Among 13 crystals of four elements, we look for a refractive index of 1.533, allowing a tolerance of 0.040. The refractive index is computed with PBEsol in Quantum ESPRESSO, one candidate at a time.

The table below lists the band gap of the candidates, as obtained in earlier calculations.

\begin{tabular}{lrr}
\hline
candidate & structure & band gap (eV) \\
\hline
Cs2AgSbF6 & Fm-3m & 2.2 \\
RbKMg2F6 & Fm-3m & 7.1 \\
Sr2SiCN4 & C2/m & 1.5 \\
K6ZnCdH10 & I-42m & 3.4 \\
Zn2CdBr4F2 & I4/mmm & 1.5 \\
Zn3CdSeS3 & Pm & 1.5 \\
ScAl2B3N6 & P31m & 3.5 \\
LiGaSiO4 & C2/m & 3.6 \\
Ba2TiSnO6 & Fm-3m & 3.0 \\
KAlSiO4 & P6\_3 & 4.6 \\
Mg2SiSnN4 & I-4 & 2.1 \\
KNaZrN2 & P-4m2 & 1.5 \\
Sr2ZrHfO6 & Fm-3m & 3.5 \\
\hline
\end{tabular}

Earlier results for crystals of four elements show a tendency for the refractive index to be lower when the band gap is larger. This is used to guide the selection.

The search begins with Sr2ZrHfO6. Its refractive index is 2.119.

Since the result is too high, the next candidate should have a larger band gap. We choose KAlSiO4, with 4.6 eV, and obtain 1.578.

Because this is too high, the search moves to RbKMg2F6, a crystal with a larger band gap of 7.1 eV. Its result is 1.477.

For the wanted crystal, the guiding rule and the computed results point to a band gap in the range from 4.6 eV to 7.1 eV. None of the candidates not yet tried lies within that range, and so the search stops after the three runs. The nearest value we obtained was 1.578, for KAlSiO4.